At which thickness of a film with (0001) faces does the minimum direct gap of GeO2 (P3_221) reach 5.49 eV, within 0.08 eV? Calculations with HSEsol in VASP 6.6.1 answer this. The crystal structures had been relaxed with r2SCAN before these calculations. Runs can only be done at 5.7, 7.6, 9.5 and 11.4 Å. Nothing in between is available.

Starting at 5.7 Å, the calculation returns 3.86 eV. Run 1 was at an end of the available range. The value was too low. The search continues on the one remaining side. Setting 9.5 Å gives 5.49 eV. The target of 5.49 eV is met within the tolerance, and the search finishes after two runs.